The task is to find, among 14 crystals of space group R3m that contain phosphorus, one with a maximum zone-centre phonon frequency without LO shift of 465.55 cm⁻¹, give or take 10.00 cm⁻¹. Candidates are calculated one by one with PBE+D3(BJ) in CP2K.

Previous calculations supply the volume per atom of all the candidates, gathered in the table below.

| candidate | volume per atom (Å³) |
|---|---|
| CdSnSbP | 30.04 |
| GaInBiP | 28.77 |
| InBSbP | 21.88 |
| CdSnBiP | 31.25 |
| Al4AsP3 | 20.90 |
| Ga2AsP | 21.65 |
| Al5As3P2 | 21.82 |
| GaInAsP | 24.46 |
| In2AsP | 27.30 |
| GaInSbP | 27.54 |
| Al2AsP | 21.52 |
| Al2PN | 14.89 |
| AlInAsP | 24.23 |
| Cd2PCl | 27.87 |

Looking at earlier results for crystals of space group R3m that contain phosphorus, a larger volume per atom generally comes with a lower maximum zone-centre phonon frequency without LO shift. This trend, limited to crystals of space group R3m that contain phosphorus, shapes the search. First up is Al2AsP: its maximum zone-centre phonon frequency without LO shift comes out at 425.80 cm⁻¹. That is too low, so the next candidate should have a smaller volume per atom: Al4AsP3, with 20.90 Å³. It gives 466.58 cm⁻¹. With that result, the search has found its crystal, after two runs.